## Finding the biaxial strain in the (111) plane that gives LiF (rock salt) a chosen band gap

The aim is a band gap of 8.420 eV for LiF (rock salt), within 0.030 eV, and the setting to vary is the biaxial strain in the (111) plane. Each run is a WC calculation in GPAW. Keep in mind that the only settings I am able to compute are -2, -1, 0, +1 and +2 %.

The first run, at 0 %, gives 8.775 eV. So far the result is too high, but one point alone does not show the direction. At +1 % I obtain 8.598 eV.

A linear estimate based on the last two runs points to about +2.0 %. At +2 %, the nearest available setting, the result is 8.426 eV. That is within the tolerance, so I stop here.

The table below lists all the runs I have just described, in the order in which I made them.

| strain (%) | band gap (eV) |
|---|---|
| 0 | 8.775 |
| 1 | 8.598 |
| 2 | 8.426 |